Using UPET 0.3.1 at the PET-MAD-S 1.6+D3(BJ) level, we searched for the biaxial strain in the (0001) plane giving ScAlO3 (R3) a mean nearest-neighbour distance of 1.922 Å, within 0.001 Å. Calculations can only be run at the following settings: -1.5, -1, -0.5 and 0 %.

A first calculation at −1 % yields 1.917 Å. Because stretching a crystal usually moves its atoms apart, a result that is too low calls for a move towards 0 %. That run gives 1.927 Å.

The last two points, joined by a straight line, meet the target at about −0.50 %. We used −0.5 %, the nearest setting, which gives 1.922 Å. That meets the tolerance, and the search finishes after three runs.